# Search of crystals of space group R32 by minimum direct gap

Task: among 11 crystals of space group R32, find one with a minimum direct gap of 3.9 eV, within 0.1 eV. Each candidate is calculated in turn with PBEsol in GPAW. Relaxation of the structures was done earlier, with PBE.

Known values of the mean atomic mass for all candidates:

```
candidate   mean atomic mass (u)
LaLuSc2O6                   50.0
RbBe2BO3F2                  22.3
LaLu2YO6                    67.4
AlGaO3                      28.9
SrAl2SnO6                   35.6
CaZrAl2O6                   28.1
LaLuAl2O6                   46.4
CsBe2BO3F2                  27.5
KBe2BO3F2                   17.1
LaAl2BiO6                   49.8
BaHfAl2O6                   46.6
```

Among crystals of space group R32, earlier results link mean atomic mass and minimum direct gap. A higher mean atomic mass mostly means a smaller minimum direct gap. We pick candidates on that basis.

1. First candidate: BaHfAl2O6. Result: 3.1 eV.
2. The value is too low. A lower mean atomic mass should help, so we try SrAl2SnO6 (35.6 u). It gives 0.7 eV.
3. SrAl2SnO6 went the wrong way, against the rule of thumb. The mean atomic mass alone does not decide the result. We continue. To raise the result, the search moves to a lower mean atomic mass, selecting KBe2BO3F2 (17.1 u). The value obtained is 6.0 eV.
4. Linear estimate for the mean atomic mass: about 24.4 u. Nearest remaining candidate: RbBe2BO3F2, with 22.3 u. Result: 5.9 eV.
5. The value is too high. A higher mean atomic mass should help, so we try AlGaO3 (28.9 u). It gives 3.8 eV.

This crystal matches the target. The search ends.